# Finding the strain along [100] under uniaxial stress that gives MoGe2 (Pnma) the wanted mean nearest-neighbour distance

We seek the strain along [100] under uniaxial stress at which MoGe2 (Pnma) attains a mean nearest-neighbour distance of 2.5819 Å to within 0.0008 Å, determining it through PBEsol calculations in GPAW. Calculations are available only at 0, +1.2, +2.4 and +3.6 %, so the answer has to be drawn from these settings.

The opening run is made at 0 % and returns 2.5773 Å. The result so far was too low, and since stretching a crystal usually moves its atoms apart, the next run used +2.4 %, which gave 2.5875 Å. On a linear estimate the target lies at about +1.1 %, and at +1.2 %, the nearest setting available, one obtains 2.5822 Å. This lies within the tolerance, and the search ended there.